Finding the biaxial strain in the (0001) plane that gives Sn3SeS5 (P3m1) a set density

Target: a density of 4.81 g/cm³ for Sn3SeS5 (P3m1), within 0.01 g/cm³. Calculations with PBE+D3(BJ) in VASP 6.6.1 search over biaxial strain in the (0001) plane. Only the settings -0.75, 0, +0.75 and +1.5 % are available for runs.

A first calculation at +0.75 % yields 4.74 g/cm³. The value so far is too low. Since stretching a crystal usually lowers its density, the next run uses 0 %, which gives 4.77 g/cm³.

The last two runs, joined by a straight line, point to about -1.00 %. -0.75 % is the closest available and gives 4.81 g/cm³. The result lies within tolerance, and the search is complete after three runs.